Search over 13 crystals of space group Amm2 for a mean nearest-neighbour distance of 2.8930 Å, within 0.0300 Å. One PBEsol calculation per candidate, run in VASP 6.6.1. The table lists the mean atomic mass, known beforehand, for each candidate.

<table>
<tr><th>candidate</th><th>mean atomic mass (u)</th></tr>
<tr><td>Si2Ge3Sn2C</td><td>65.4</td></tr>
<tr><td>Co5IrWMo</td><td>95.8</td></tr>
<tr><td>TiTaCo12W2</td><td>81.5</td></tr>
<tr><td>Fe3Co2Ni7</td><td>58.0</td></tr>
<tr><td>ZnCu5BiAsP2</td><td>72.9</td></tr>
<tr><td>Sc3BiS2O4</td><td>47.2</td></tr>
<tr><td>Mn4Cu4As3P</td><td>60.8</td></tr>
<tr><td>Li4SiSnSb4</td><td>66.2</td></tr>
<tr><td>Cs2Y2Hg2SeS5</td><td>90.3</td></tr>
<tr><td>Sr2Au2BiAs</td><td>142.2</td></tr>
<tr><td>TaVIn2O8</td><td>49.1</td></tr>
<tr><td>Ca2InAg</td><td>75.7</td></tr>
<tr><td>Nb2CN</td><td>53.0</td></tr>
</table>

For crystals of space group Amm2, earlier results link mean atomic mass and mean nearest-neighbour distance: where the mean atomic mass is higher, the mean nearest-neighbour distance is mostly larger as well. This sets the order of the search.

1. First candidate: Si2Ge3Sn2C, mean nearest-neighbour distance 2.2554 Å.
2. To bring the value up, Co5IrWMo is chosen for its higher mean atomic mass (95.8 u). Result: 2.4904 Å.
3. The result is too low. Moving to a higher mean atomic mass, Sr2Au2BiAs at 142.2 u gives 2.9040 Å.

That is within the tolerance around the target of 2.8930 Å, so this crystal is the answer. The search took three runs.